At which pressure does the lattice parameter b of SiGe2 (C2/m) reach 3.91 Å, within 0.01 Å? Calculations with PBE in VASP answer this. Only the settings 0, 2, 4 and 8 GPa are available for the runs, so the answer has to be one of these.

A first run is made at 0 GPa, and it gives 4.00 Å. The value so far is too high. Since pressure usually shortens the lattice parameters, the next setting to try is 2 GPa, which gives 3.96 Å. A linear estimate based on the last two runs gives about 4.5 GPa. Running at the nearest setting, 4 GPa, yields 3.93 Å. We are moving the right way but have not arrived yet, so we continue to 8 GPa. The result is 3.88 Å. Between the neighbouring settings 4 GPa and 8 GPa the result passes the target of 3.91 Å, but neither of them lands within the tolerance. Of the two, 4 GPa comes closest, giving 3.93 Å. Drawing a straight line between the two results, the target would be reached at about 5.6 GPa.